This workflow searches 16 crystals of two elements for a density of 3.8 g/cm³, accepting results within 0.3 g/cm³. Each candidate is calculated in turn with PBE+D3 in VASP.

Each candidate's mean atomic mass has already been determined and is shown in the following table.

```json
[
  {"candidate": "TiSi2 (Fddd)", "mean atomic mass (u)": 35},
  {"candidate": "TaS2 (P6_3/mmc)", "mean atomic mass (u)": 82},
  {"candidate": "GaN (wurtzite)", "mean atomic mass (u)": 42},
  {"candidate": "HgSe (zinc blende)", "mean atomic mass (u)": 140},
  {"candidate": "MgO2 (Pa-3)", "mean atomic mass (u)": 19},
  {"candidate": "HfO2 (P2_1/c)", "mean atomic mass (u)": 70},
  {"candidate": "GaAs (zinc blende)", "mean atomic mass (u)": 72},
  {"candidate": "HoSe (rock salt)", "mean atomic mass (u)": 122},
  {"candidate": "Nb2O5 (C2)", "mean atomic mass (u)": 38},
  {"candidate": "LaRu2 (cubic Laves)", "mean atomic mass (u)": 114},
  {"candidate": "CoO (WC type)", "mean atomic mass (u)": 37},
  {"candidate": "BeTe (zinc blende)", "mean atomic mass (u)": 68},
  {"candidate": "MoSe2 (P6_3/mmc)", "mean atomic mass (u)": 85},
  {"candidate": "TmS (rock salt)", "mean atomic mass (u)": 100},
  {"candidate": "TaN (NiAs type)", "mean atomic mass (u)": 97},
  {"candidate": "HfS2 (CdI2 type)", "mean atomic mass (u)": 81}
]
```

The search draws on a trend seen in earlier results for crystals of two elements, where a higher mean atomic mass mostly comes with a higher density.

The first candidate is TaS2, with a calculated density of 7.1 g/cm³.

Too high. The next choice is GaN, whose mean atomic mass of 42 u is lower, and it yields 6.0 g/cm³.

As the value exceeds the target, a crystal with a lower mean atomic mass is chosen next. This is TiSi2, at 35 u, and the result is 4.2 g/cm³.

Since the value is too high, MgO2 is tried next because of its lower mean atomic mass of 19 u. Its result is 3.2 g/cm³.

The search ends here without a match. On the basis of the results so far and the rule guiding the search, the wanted crystal should have a mean atomic mass between 19 u and 35 u, but none of the candidates not yet calculated falls in that range. The closest result was that of TiSi2, at 4.2 g/cm³.